Which of these 12 crystals that contain selenium reaches a minimum optical phonon frequency of 48.88 cm⁻¹ within 2.00 cm⁻¹? Running them in turn with r2SCAN in GPAW.

Each candidate's mean atomic mass is already available. Here it is.

| candidate | structure | mean atomic mass (u) |
|---|---|---|
| MgZnSeS | P3m1 | 50.18 |
| ZnGaCuSe3 | Cm | 72.59 |
| Zn3Te2Se | I-4m2 | 88.39 |
| ZnCd3Se4 | Pm | 89.81 |
| ZnHgSe2 | R3m | 105.98 |
| ZnInAsSe | R3m | 83.52 |
| LiInSe2 | P-4m2 | 69.93 |
| ZnInCuSe3 | Cm | 80.11 |
| Pb3Se2S | P-3m1 | 135.27 |
| GaCuSe2 | I-42d | 72.80 |
| LiPSe2 | Cm | 48.96 |
| Li2Se | antifluorite | 30.95 |

Among crystals that contain selenium, earlier results link a higher mean atomic mass to a lower minimum optical phonon frequency in most cases. The choice follows this.

1. Began with LiInSe2, which gives 62.46 cm⁻¹.
2. Too high. Next comes GaCuSe2, whose mean atomic mass is higher at 72.80 u. Its result is 64.91 cm⁻¹.
3. GaCuSe2 breaks the trend. Cannot rely on mean atomic mass alone. Search goes on. Over target, so higher mean atomic mass next. Candidate ZnInCuSe3, mean atomic mass 80.11 u. Result: 52.93 cm⁻¹.
4. Linear estimate: mean atomic mass near 82.58 u. Nearest remaining candidate is ZnInAsSe, at 83.52 u. Got 48.69 cm⁻¹.

This crystal is the one we wanted. Search done after four runs.